## Finding a given effective electron mass among crystals that contain bismuth

Search among 10 crystals that contain bismuth for an effective electron mass of 0.57 mₑ (tolerance 0.02 mₑ). Each candidate run separately, PBE in FLEUR.

Earlier calculations give the following minimum direct gap for the candidates.

| candidate | structure | minimum direct gap (eV) |
|---|---|---|
| LiBiO2 | R-3m | 1.44 |
| BaSrMg4Bi4 | P-3m1 | 0.43 |
| KLi6BiO6 | R-3m | 1.53 |
| BiF3 | Fm-3m | 4.13 |
| LaSc2BiO6 | R32 | 1.89 |
| LiBiTe2 | R-3m | 1.09 |
| AgBiO2 | R-3m | 2.05 |
| LaAl2BiO6 | R3 | 3.34 |
| Sr6BiAsN2 | Fm-3m | 0.39 |
| KBiTe2 | R-3m | 1.23 |

The choice of candidates relies on earlier results for crystals that contain bismuth, in which a larger minimum direct gap has mostly come with a larger effective electron mass.

The first candidate, KBiTe2, gives 0.15 mₑ.

To bring the result up, BiF3 is calculated next, with a larger minimum direct gap of 4.13 eV. It gives 0.56 mₑ.

Accepted as the crystal looked for. Total: two runs.